**Searching selenium-doped crystals for a wanted substitution energy**

I looked for a substitution energy of -1.07 eV, within 0.20 eV, among 13 selenium-doped crystals. Each candidate was calculated in turn, using SevenNet-0+D3(BJ) in SevenNet. Here is the change in volume per atom of each candidate from earlier calculations.

| candidate | crystal structure | defect | change in volume (%) |
|---|---|---|---|
| AlN | zinc blende | Se-doped, cell of 54 atoms | 2.98 |
| Al2AsP | P-4m2 | Se-doped, cell of 32 atoms | 0.37 |
| In3SbAs2 | I-4m2 | Se-doped, cell of 30 atoms | -0.79 |
| Al2GaSb3 | I-4m2 | Se-doped, cell of 30 atoms | -1.95 |
| HfO2 | CdI2 type | Se-doped, cell of 27 atoms | 11.30 |
| In3As2P | Pmm2 | Se-doped, cell of 24 atoms | 1.35 |
| AlGa3P2N2 | P3m1 | Se-doped, cell of 32 atoms | 6.24 |
| MgZnO2 | Cm | Se-doped, cell of 32 atoms | 4.69 |
| BaBr2 | Pnma | Se-doped, cell of 24 atoms | -0.40 |
| ZrSiTe | P4/nmm | Se-doped, cell of 48 atoms | -0.88 |
| Ga4SbAs2P | P3m1 | Se-doped, cell of 32 atoms | 1.01 |
| SnS2 | P6_3mc | Se-doped, cell of 24 atoms | 0.56 |
| AuBr | P4_2/ncm | Se-doped, +1.2% biaxial strain in the (001) plane, cell of 32 atoms | -0.33 |

The choice follows a trend seen for selenium-doped crystals: where the change in volume per atom is larger, the substitution energy is mostly higher too.

First up was Se-doped AlGa3P2N2. The result was -0.10 eV. Too high. Next was Se-doped MgZnO2, with a smaller change in volume per atom of 4.69 %. The result was 4.74 eV. Se-doped MgZnO2 went the wrong way, despite the rule of thumb. Change in volume per atom clearly isn't the whole story. The search continued. Since the value exceeds the target, Se-doped Al2GaSb3 was taken next because of its smaller change in volume per atom of -1.95 %. The result is -1.03 eV. This one fits, so I stopped here.